## Finding the pressure that gives Ge3SnSe3S (Pmm2) a desired lattice parameter b

For Ge3SnSe3S (Pmm2), the pressure is sought at which its lattice parameter b comes to 5.4536 Å, within 0.0200 Å, by means of LDA calculations performed with CP2K 2026.2. Calculations are available only at 0, 2, 4 and 8 GPa, so the answer can be given only in terms of these settings.

Starting at 2 GPa, the first run returns 5.5448 Å.

It is established that pressure usually shortens the lattice parameters. As the value found up to this point is too high, the search continued at 4 GPa, where the calculation gave 5.4931 Å.

The change went the right way without going far enough, so a run further along, at 8 GPa, follows. It gives 5.4052 Å.

Since the target of 5.4536 Å falls between the results at 4 GPa and 8 GPa, two adjacent settings, and neither is within the tolerance, the search concludes without a match. The nearer of the two is 4 GPa, which gave 5.4931 Å, and a linear interpolation suggests that the target would be reached near 5.8 GPa.